# Co3Cu4Pt (P3m1): biaxial strain in the (0001) plane required for a target density

At what biaxial strain in the (0001) plane does the density of Co3Cu4Pt (P3m1) come to 10.790 g/cm³, within 0.020 g/cm³? This is settled by calculations with PBEsol in VASP. Runs could be performed at 0, +0.8, +1.6 and +2.4 % and at no other settings.

Starting at 0 %, the result is 11.119 g/cm³. The result is too high, and because stretching a crystal usually lowers its density, the search moves to +1.6 %, where the value is 10.896 g/cm³.

By a linear estimate from the last two runs, the target lies at about +2.36 %. The nearest setting, +2.4 %, yields 10.790 g/cm³. This is close enough to the target, and three runs suffice.